The aim is to find the biaxial strain in the (0001) plane at which Sc5Ga2N7 (R-3m) has a density of 5.03 g/cm³, within 0.01 g/cm³. Each run is a PET-OMat-S+D3(BJ) calculation in UPET. The available settings are 0, +0.5, +1 and +1.5 %, and runs at any other setting are not possible.

Run 1, at 0 %: 5.10 g/cm³. Stretching a crystal usually lowers its density. With the value too high, +1 % is the next setting, and it yields 5.03 g/cm³. This is within the tolerance, and the search ends after two runs.